**Control of the mean nearest-neighbour distance of Ga8As7P (P3m1) by biaxial strain in the (0001) plane**

The question was at which biaxial strain in the (0001) plane the mean nearest-neighbour distance of Ga8As7P (P3m1) comes to 2.413 Å, within 0.002 Å. We answered it with PET-MAD-S 1.6+D3(BJ) calculations in UPET. The accessible settings are restricted to -2.4, -1.6, -0.8 and 0 %.

The initial run at -1.6 % resulted in 2.401 Å.

So far the result is too low. It is known that stretching a crystal usually moves its atoms apart. The search therefore moves to -0.8 %. There the value is 2.412 Å. This meets the tolerance. In total, the search required two runs.